## Choice of strain along [100] under uniaxial stress to reach a specified product of resistivity and mean free path for MoSi2 (I4/mmm)

For MoSi2 (I4/mmm), the strain along [100] under uniaxial stress is sought at which the product of resistivity and mean free path equals 54.207 ×10⁻¹⁶ Ω m² within 0.010 ×10⁻¹⁶ Ω m². The search uses PBEsol as implemented in the unnamed plane-wave code. Calculations can be run only at the following settings: 0, +0.75, +1.5 and +2.25 %.

The first run, at 0 %, gives 51.618 ×10⁻¹⁶ Ω m². Next is +1.5 %, which gives 54.184 ×10⁻¹⁶ Ω m². It was chosen because the first run, at an extreme of the range, gave a value below the target, so only one side of the range was left to search. Still short of the target, though heading the right way, so the next run goes on to +2.25 %. The result is 54.213 ×10⁻¹⁶ Ω m². The result is within tolerance, which concludes the search. If the runs are interpolated, 54.207 ×10⁻¹⁶ Ω m² itself would be reached at about +2.095 %.